# Matching a target density within crystals that contain rhenium

Among 9 crystals that contain rhenium, we look for a density of 9.03 g/cm³, within 0.20 g/cm³, by computing one candidate at a time with LDA in VASP 6.6.1. All candidates come with a known mean atomic mass, given in the following table.

```
candidate	structure	mean atomic mass (u)
ReMoSe2S2	P-6m2	84
ScTaV2Re2	Imm2	117
TiRe	Cmmm	117
ReSeO6	P6/mmm	45
HfReSe2S2	P-6m2	98
ReWSeS3	P3m1	91
Re3MoO12	Cmmm	53
ReSeS	R3m	99
TiFeNiRe	P4mm	87
```

The choice follows a trend from earlier results: among crystals that contain rhenium, a higher mean atomic mass mostly comes with a higher density.

We start with TiRe and obtain a density of 13.41 g/cm³.

To bring the value down, we move to TiFeNiRe, which has a lower mean atomic mass (87 u). Its result is 11.77 g/cm³.

A lower mean atomic mass should lower the result, so we calculate Re3MoO12, with 53 u, and find 6.64 g/cm³.

The value falls short of the target. We therefore choose ReMoSe2S2, whose mean atomic mass is higher at 84 u, and obtain 7.60 g/cm³.

The search ends here without a match. Taken together with the rule that guides the search, the results so far place the wanted crystal at a mean atomic mass between 84 u and 87 u, yet none of the untried candidates lies in that range. The closest result is that of ReMoSe2S2, with 7.60 g/cm³.